### Screening crystals of the CdI2 type by maximum zone-centre phonon frequency without LO shift

Here we search among 10 crystals of the CdI2 type for one with a maximum zone-centre phonon frequency without LO shift of 163.86 cm⁻¹, within 10.00 cm⁻¹. Each candidate is calculated in turn with HSE06 in the unnamed plane-wave code.

For each candidate, the mean nearest-neighbour distance is available from previous calculations and is listed below.

```
candidate  mean nearest-neighbour distance (Å)
Mo2C                                      2.09
Cu2Rh                                     2.57
Cu2Ru                                     2.58
Hf2N                                      2.26
BaGe2                                     2.85
BaSn2                                     3.13
Zr2N                                      2.27
BaSi2                                     2.73
Cu2Ir                                     2.58
BaPb2                                     3.24
```

Among crystals of the CdI2 type, a larger mean nearest-neighbour distance has mostly gone together with a lower maximum zone-centre phonon frequency without LO shift in earlier results. This helps us decide which candidate to try. Starting with Zr2N, we get 511.64 cm⁻¹. The result is above the target, so we pick a crystal with a larger mean nearest-neighbour distance. BaSn2, at 3.13 Å, gives 160.01 cm⁻¹. This is the crystal we were looking for, and the search ends here.